## Search for the pressure that gives BP (zinc blende) the wanted density

At which pressure does the density of BP (zinc blende) reach 3.03 g/cm³, within 0.01 g/cm³? This was determined with PBE calculations in the unnamed plane-wave code. At 0, 0.9, 4.5 and 9 GPa, and at no other setting, runs could be performed.

A value of 2.95 g/cm³ is obtained in the first run, at 0 GPa. Given that pressure raises the density, and that the value so far is too low, the next setting is 0.9 GPa. It gives 2.97 g/cm³. A straight line through the last two runs reaches the target at about 3.60 GPa. The nearest available setting is 4.5 GPa, which gives 3.03 g/cm³. This meets the target: at 4.5 GPa the value is 3.03 g/cm³, after three runs in total.